At which share of S replaced by P does the lattice parameter a of NbMo3S8 (Pmm2) reach 3.2145 Å? A deviation of 0.0008 Å is allowed. The runs use r2SCAN+D3(BJ) in the unnamed code. The settings at which a calculation may be performed are restricted to 0, 3.12, 6.25 and 12.5 %.

Start at 6.25 %. The result is 3.2262 Å. Too high so far. One point cannot show the trend. The next run is at 12.5 %, and it gives 3.2306 Å. Wrong direction. The next setting is 3.12 %, on the opposite side. Its result is 3.2212 Å. The last step went the right way but not far enough. So the next run is further on, at 0 %. It gives 3.2140 Å. This result is within the tolerance. In total the search used four runs. Exactly 3.2145 Å lies at about 0.22 %. This follows from interpolating between the runs.